Which of 15 crystals that contain cadmium has an elastic constant C11 of 81.8 GPa, within 10.0 GPa? Candidates are run in turn with SevenNet-l3i5 in SevenNet 0.13.0.

The formation energy of each candidate is known from earlier calculations and is listed below.

| candidate | structure | formation energy (eV/atom) |
|---|---|---|
| In2CdSiO6 | R-3 | −1.684 |
| Ca2ZnCdSe4 | P4/mmm | −1.173 |
| GdCdHgPt | F-43m | −0.557 |
| AlGaCdTe4 | I-4 | −0.439 |
| CdCu2O3 | P3m1 | −0.548 |
| SrHf2CdO6 | Fm-3m | −2.828 |
| InCdSbSe | R3m | −0.377 |
| SrCd2F6 | P-3m1 | −2.805 |
| Cd2Hg2SeS3 | P3m1 | −0.381 |
| ScAlCdTe4 | I-4 | −0.661 |
| Cd5PbSe3S3 | P3m1 | −0.583 |
| MgCd2S3 | P3m1 | −0.895 |
| ZnGa4CdO8 | F-43m | −1.694 |
| Cr2CdS4 | spinel | −0.720 |
| ZnCd2Pt | P4/mmm | −0.182 |

The choice of candidates follows a trend seen earlier for crystals that contain cadmium. Where the formation energy is higher, the elastic constant C11 is mostly lower.

Run 1: AlGaCdTe4, 33.5 GPa.

Too low. Moving to a lower formation energy, MgCd2S3 (−0.895 eV/atom) is calculated and yields 78.2 GPa.

The value agrees with 81.8 GPa within tolerance, which identifies this crystal as the one being searched for.